Which of 11 crystals that contain zinc has a band gap of 6.92 eV, within 0.10 eV? The band gap is calculated with mBJ in VASP for one candidate at a time. The structures were taken from an earlier relaxation with PBEsol. The following table gives the known mean atomic mass of every candidate.

| candidate | mean atomic mass (u) |
|---|---|
| Mg6ZnO7 (R-3m) | 23.09 |
| MgZn2SnO4 (P1) | 42.22 |
| ZnBe2H6 (C222) | 9.94 |
| Zn3WN4 (Pmn2_1) | 54.50 |
| ZnBe2Cd3Te6 (P1) | 98.85 |
| ZnNi3O4 (R-3m) | 38.18 |
| MgZnSn2O6 (R3) | 42.31 |
| ZnPbS2 (P3m1) | 84.17 |
| Zn3CdO4 (P-43m) | 46.57 |
| Sc2Zn2AlInO8 (Cm) | 35.03 |
| Li2MgZnAs2 (P-4m2) | 42.23 |

Within crystals that contain zinc, earlier results link a higher mean atomic mass to a smaller value of band gap in most cases. The candidates are chosen accordingly. First, Zn3WN4 is calculated, giving a band gap of 3.37 eV. This result is too low, so the next candidate has a lower mean atomic mass: ZnBe2H6, with 9.94 u. It gives 6.89 eV. This crystal fulfils the condition, which concludes the search.